### Finding the share of N replaced by As at which InN (wurtzite) reaches a set maximum zone-centre vibration frequency

Goal: the share of N replaced by As at which the maximum zone-centre vibration frequency of InN (wurtzite) reaches 221.24 cm⁻¹, within 20.00 cm⁻¹. Calculations use PBEsol in the unnamed plane-wave code. The available settings are 0, 33.3, 66.7, 83.3 and 100 %. No others can be run.

The search starts at 83.3 %, which gives 479.53 cm⁻¹. The value lies above the target. A second run at 33.3 % should show the direction. It gives 523.35 cm⁻¹. The value moved away from the target. 100 %, on the other side, gives 219.07 cm⁻¹. The value is within the tolerance. The target was 221.24 cm⁻¹. Runs made: three runs.